On the choice of pressure for a given lattice parameter a of AgInTe2 (I-42d)

Calculations with HISS, performed in the unnamed plane-wave code, are used to determine the pressure at which the lattice parameter a of AgInTe2 (I-42d) equals 6.487 Å to within 0.005 Å. Calculations are available only at the following settings: 0, 0.5, 1, 1.5 and 2 GPa.

At 0 GPa, the initial calculation yields 6.510 Å. So far the value is too high. It is known that pressure usually shortens the lattice parameters. The search therefore moves to 0.5 GPa, and the result is 6.484 Å. This agrees with the target of 6.487 Å within the tolerance, and the search ends after two runs. Interpolating between the calculated points, the setting for exactly 6.487 Å is estimated at about 0.442 GPa.